**Strain along [0001] under uniaxial stress at which GaInCu2O4 (P-3m1) attains the wanted maximum zone-centre phonon frequency without LO shift**

At which strain along [0001] under uniaxial stress does the maximum zone-centre phonon frequency without LO shift of GaInCu2O4 (P-3m1) come to 652.4 cm⁻¹, within 1.0 cm⁻¹? This is answered by MACE-MPA-0+D3(BJ) calculations carried out in MACE 0.3.16. The settings available for runs are limited to 0, +0.5, +1 and +1.5 %.

At +1 %, a value of 661.3 cm⁻¹ is obtained. Too high. A second run at 0 % is needed to establish the direction and gives 678.6 cm⁻¹.

A straight line through the last two runs reaches the target at about +1.51 %. The nearest available setting is +1.5 %, which gives 652.8 cm⁻¹. This is within the tolerance, and the search ends.

Listed below are all of the runs mentioned, in the order in which they were performed.

| strain (%) | max. phonon at Γ, no LO shift (cm⁻¹) |
|---|---|
| 1 | 661.3 |
| 0 | 678.6 |
| 1.5 | 652.8 |